### InGaZnO4 (R3m): finding the biaxial strain in the (0001) plane that gives the wanted strain normal to the plane

At what biaxial strain in the (0001) plane does the strain normal to the plane of InGaZnO4 (R3m) reach -1.4 %, within 0.1 %? We answer this with PBE calculations in the unnamed plane-wave code. Pick from -1.5, -0.75, +0.75 and +1.5 %. Those are the only settings we can run.

The first run, at -0.75 %, gives 0.7 %. With the value too high, we look to what we know: a crystal that is stretched in a plane usually gets thinner across it. This points to +1.5 %, which gives -1.4 %. That is within the tolerance, so the search stops here.